### The biaxial strain in the (0001) plane at which TiSnSeS3 (P3m1) reaches the mean nearest-neighbour distance I was after

My question here is simple: what biaxial strain in the (0001) plane brings the mean nearest-neighbour distance of TiSnSeS3 (P3m1) to 2.52 Å, give or take 0.01 Å? To find out, I ran PBE+D3(BJ) calculations in GPAW 26.7.0. I could only run the calculations at -4.5, -3, -1.5 and 0 %, so the answer has to come from those settings.

I began with -1.5 %, which gives 2.50 Å. So far the value was too low. It is well established that stretching a crystal usually moves its atoms apart, so the next setting to try was 0 %, and it gave 2.52 Å. This falls within the tolerance, and I stopped there.